For In6Se5S (single layer), we look for the strain along a shortest lattice vector under uniaxial stress at which the mean nearest-neighbour distance comes to 2.6060 Å, allowing a deviation of 0.0005 Å. Each run uses r2SCAN+D3(BJ) in the unnamed plane-wave code. Calculations are available only at the following settings: -2, -1, 0, +1 and +2 %.

At 0 %, the first result is 2.6133 Å.

Physics tells us that stretching a crystal usually moves its atoms apart. With the current value too high, the search moves to -2 %, which gives 2.6057 Å.

With this result inside the tolerance, the search ends after two runs.